# Tuning the minimum direct gap of AlGaIn4As6 (Cm) by adjusting the pressure

Calculations with rSCAN, run in VASP 6.6.1, are used to find the pressure that brings the minimum direct gap of AlGaIn4As6 (Cm) to 0.512 eV, allowing 0.020 eV either way. Before any of these values were calculated, the structures were relaxed using r2SCAN. The choice is limited, as the calculations can be carried out only at 0, 1, 2, 3 and 4 GPa.

A first calculation at 0 GPa comes out at 0.419 eV. The search began at an extreme setting, and the result came out too low. That leaves settings on one side only. Trying 1 GPa next gives 0.509 eV. That is within the tolerance, so the search stops here.